A scan over the biaxial strain in the (100) plane to reach a wanted volume per atom for CuAu2Sn3 (C2/m)

For CuAu2Sn3 (C2/m), we look for the biaxial strain in the (100) plane at which the volume per atom comes to 20.92 Å³ within 0.04 Å³. All runs use r2SCAN and are done in VASP. Runs can be done at -3.6, -2.4, -1.2 and 0 %, but not at any setting in between or beyond.

The first run, at 0 %, gives 21.50 Å³. The current result is too high. Given that stretching a crystal usually gives it more volume, the setting -2.4 % is the sensible next step, and it yields 21.00 Å³. That moved in the right direction without getting there, so we go on to -3.6 % and get 20.78 Å³. None of the available settings works. The target of 20.92 Å³ falls between the results for the neighbours -3.6 % and -2.4 %, and both miss by more than the tolerance. Of the two, -2.4 % comes closest with 21.00 Å³. A straight line between the results suggests about -2.8 %.